The biaxial strain in the (0001) plane at which the density of TiFe3O6 (R3) reaches 4.72 g/cm³, within 0.01 g/cm³, was determined from SevenNet-0 calculations performed with SevenNet. No runs are possible at settings other than -1, 0, +1 and +2 %.

The search was started at 0 %, where 4.82 g/cm³ was found. The value obtained so far was too high. Since stretching a crystal usually lowers its density, the search moved to +2 %, which gave 4.72 g/cm³. The deviation from the target of 4.72 g/cm³ is smaller than the tolerance, and the search was stopped at this point.